The question was which of these 8 crystals of space group Cm has a band gap of 0.547 eV, give or take 0.100 eV. I ran the candidates one by one with LDA in Quantum ESPRESSO. Before these runs, the structures were relaxed with a different method, PBE. Here are the candidates with their known mean atomic masses:

\begin{tabular}{lr}
\hline
candidate & mean atomic mass (u) \\
\hline
Y2Sc3InSb6 & 97 \\
In3Sb2As & 110 \\
Cu2BrCl & 61 \\
In3CuSn & 105 \\
Ga3InO6 & 42 \\
Ba3SrI4O2 & 104 \\
GaIn5As2N4 & 71 \\
Y2GeSnO7 & 44 \\
\hline
\end{tabular}

Earlier results help here. For crystals of space group Cm, those with a higher mean atomic mass mostly show a smaller band gap. So the mean atomic mass guides the search.

I started with GaIn5As2N4, which gave 0.000 eV. Too low. Next was Cu2BrCl, with a lower mean atomic mass of 61 u. The result was 0.338 eV. The result was below the target. So I went to a lower mean atomic mass and chose Y2GeSnO7 (44 u). That gave 3.141 eV. I stopped the search after three runs. We were aiming at 0.547 eV, and the crystal did not turn up. From the results and the search rule, its mean atomic mass should be between 44 u and 61 u. There is no untried candidate in that range. The nearest result was for Cu2BrCl, at 0.338 eV.